**Determination of the thickness of a film with (11-20) faces required for a target ionisation energy in AlGa2As3 (P3m1)**

Calculations at the PBE level with VASP 6.6.1 were used to find the thickness of a film with (11-20) faces for which the ionisation energy of AlGa2As3 (P3m1) equals 5.098 eV to within 0.010 eV. The available settings are restricted to 4.1, 6.1, 8.1 and 10.2 Å.

The search was started at 4.1 Å, where 5.354 eV was found. The first run sat at the edge of the available settings and exceeded the target. The search therefore moved inward to 8.1 Å, where the result was 5.096 eV. The search was completed after two runs, the setting 8.1 Å giving 5.096 eV, which satisfies the target.